The aim is to find the biaxial strain in the (001) plane at which the volume per atom of PtSn3P2 (P1) equals 22.468 Å³, within a tolerance of 0.030 Å³. The calculations use PET-MAD-S 1.6 in UPET. The set of settings at which calculations were possible is limited to -2.4, -1.6, -0.8 and 0 %.

The first calculation, at 0 %, gives 23.036 Å³. At this stage the result is too high. It is known that stretching a crystal usually gives it more volume, and the search therefore moves to -0.8 %. This setting gives 22.839 Å³. A straight line through the last two results reaches the target at about -2.31 %. The nearest available setting is -2.4 %, which gives 22.463 Å³. With this result inside the tolerance, the search is complete after three runs.

For reference, the table below lists every run discussed so far, arranged in the order of execution.

```
strain (%),volume per atom (Å³)
0,23.036
-0.8,22.839
-2.4,22.463
```